A volume per atom of 14.7 Å³ is wanted, within 1.0 Å³. The candidates are 10 crystals of space group P-6m2. Each is calculated in turn, with PBE in the unnamed code.

The table below gives the known mean atomic mass of every candidate.

| candidate | mean atomic mass (u) |
|---|---|
| TiW3 | 150 |
| V2SiN2 | 32 |
| ZnGe2N3 | 42 |
| MoH6 | 15 |
| GaAs2 | 73 |
| Zn2SnO | 66 |
| GaSb3 | 109 |
| CsSi2 | 63 |
| SnSe4 | 87 |
| Zn2BeTeS2 | 55 |

It has been found for crystals of space group P-6m2 that, where the mean atomic mass is higher, the volume per atom is mostly larger as well. This guides the search. First, V2SiN2 is calculated. The result is 11.3 Å³. The value is too low. The next candidate, ZnGe2N3, has a higher mean atomic mass (42 u). For it, 12.8 Å³ is obtained. By a linear estimate, a mean atomic mass of about 55 u is needed. The closest remaining candidate is Zn2BeTeS2 (55 u). The result is 25.6 Å³. The search ends without a match. From the results so far and the search rule, the wanted crystal should have a mean atomic mass between 42 u and 55 u. No untried candidate falls in this range. The closest result was obtained for ZnGe2N3, at 12.8 Å³.